Which of 13 crystals that contain antimony reaches a Debye temperature of 313.5 K, within 6.0 K? We compute candidates one by one using MACE-MPA-0+D3(BJ) in MACE.

Known beforehand for all candidates, the mean atomic mass is:

| candidate | structure | mean atomic mass (u) |
|---|---|---|
| Ga2SbP | Pmc2_1 | 73 |
| Sb4Te3S3 | C2/m | 97 |
| Sc3SbTe4Se2 | Pm | 92 |
| Al2Ga4Sb3P3 | Pmm2 | 66 |
| Y2BiSb3Br2O8 | I4mm | 65 |
| Ga6SbAs5 | P3m1 | 76 |
| AlGaIn2Sb3As | Pmm2 | 96 |
| Zn4Si3GeSb8 | P-4 | 87 |
| Al6SbAs2P3 | Cm | 44 |
| GeSb2O5 | Cmc2_1 | 50 |
| GaInSb2 | P-4m2 | 107 |
| In3SbAs2 | Pm | 103 |
| GaAlSb2 | P3m1 | 85 |

Among crystals that contain antimony, a higher mean atomic mass mostly goes with a lower Debye temperature, according to earlier results. The search uses this to pick candidates.

First candidate: GaAlSb2. Its Debye temperature comes out at 249.6 K.

The result lies below the target. Next is Al2Ga4Sb3P3, whose mean atomic mass is lower (66 u), and it yields 314.5 K.

The result meets the target of 313.5 K, so this crystal is the answer.